One candidate at a time, rVV10 runs in the unnamed plane-wave code look for a crystal among 8 crystals of space group P4/mmm with a bulk modulus of 59 GPa, within 4 GPa.

From earlier calculations, the candidates have the following mean nearest-neighbour distances:

| candidate | mean nearest-neighbour distance (Å) |
|---|---|
| CdPbS2 | 2.90 |
| Ba2TiRuO6 | 2.17 |
| CdGeS2 | 2.76 |
| Cd2SeS | 2.83 |
| YInP2 | 2.82 |
| Sr2TiSnO6 | 2.15 |
| CdSnS2 | 2.85 |
| Ba2TiSnO6 | 2.19 |

For crystals of space group P4/mmm, earlier results suggest that the bulk modulus is mostly lower where the mean nearest-neighbour distance is larger, so the choice follows the mean nearest-neighbour distance.

1. The search starts with Ba2TiRuO6, which gives 162 GPa.
2. This is too high. The next candidate should have a larger mean nearest-neighbour distance. CdPbS2, at 2.90 Å, gives 60 GPa.

This is the crystal that was wanted, and the search ends.